At which biaxial strain in the (001) plane does Pb2SeS (P4/nmm) attain a density of 8.63 g/cm³, to within 0.02 g/cm³? This was determined from LDA calculations performed with CP2K. Calculations are available only at the following settings: -1, -0.5, 0, +0.5 and +1 %.

The first setting, 0 %, gives a value of 8.47 g/cm³. It is known that stretching a crystal usually lowers its density. As the value so far was too low, the search moved to -0.5 %, where the result was 8.55 g/cm³.

Drawing a straight line through the two most recent runs gives an estimate of about -1.00 %. The nearest setting available is -1 %, which yields 8.63 g/cm³. The result is within the tolerance, so no further runs were required.